Our aim is a density of 4.212 g/cm³ for Si3GeC4 (R3m), within 0.020 g/cm³, by choosing the pressure. We find the right setting through PBEsol calculations done with VASP. Calculations can be run only at the settings 0, 5, 10, 15 and 20 GPa.

We start with 0 GPa and obtain 3.899 g/cm³. We know that pressure raises the density. With the current value too low, this points to 5 GPa as the next setting, and the run there gives 4.011 g/cm³. A linear estimate from the last two runs points to about 14.0 GPa. The nearest setting we can use is 15 GPa, and it gives 4.212 g/cm³. This value is close enough to the target, so the search is finished.